**Finding the share of Mg replaced by Zn that gives MgF2 (rutile) the wanted Debye temperature**

The goal is a Debye temperature of 609.26 K for MgF2 (rutile), with a tolerance of 10.00 K, and the setting we vary is the share of Mg replaced by Zn. Each run is a PBEsol calculation in VASP. Runs exist for 0, 25, 50, 75 and 100 %. Those are the only settings we can pick from.

So first we try 25 %. That gives 535.83 K.

We're below the target, and from one run we can't see which way to go. The next run, at 50 %, gives 479.43 K.

We moved away from the target, so the next run is on the other side, at 0 %, giving 604.87 K.

Since this is within the tolerance of the target value, there is no need for another run.